The question is which of 14 crystals of space group Cm reaches a mean nearest-neighbour distance of 2.5388 Å, with a tolerance of 0.0200 Å. PBEsol calculations in VASP test one candidate at a time.

Already available for each candidate is its mean atomic mass, as follows.

```
candidate    mean atomic mass (u)
ScAl2N3                        23
TaWMo3                        131
ZnCd5TeSe5                     96
Al2InBP4                       38
ZnIn2TeSe3                     94
Zr3NbW2N6                      68
CdGeAs2                        84
AlGa3SbAs3                     73
Al3Ga2AsP4                     42
Al2Ga3InP6                     47
AlGa3Sb2N2                     63
TaNbW2Si5                      87
Mg3SnO4                        32
Al3In5As4P4                    67
```

Earlier results for crystals of space group Cm link mean atomic mass and mean nearest-neighbour distance: where the mean atomic mass is higher, the mean nearest-neighbour distance is mostly larger. This rule guides the search.

The first candidate is ScAl2N3, and its mean nearest-neighbour distance comes out as 1.9160 Å.

The value falls short, so the next candidate has a higher mean atomic mass: ZnCd5TeSe5 (96 u), giving 2.5875 Å.

A linear estimate puts the target near a mean atomic mass of 91 u, so ZnIn2TeSe3, the nearest remaining at 94 u, comes next. The result is 2.5317 Å.

This crystal meets the target within the tolerance, which ends the search.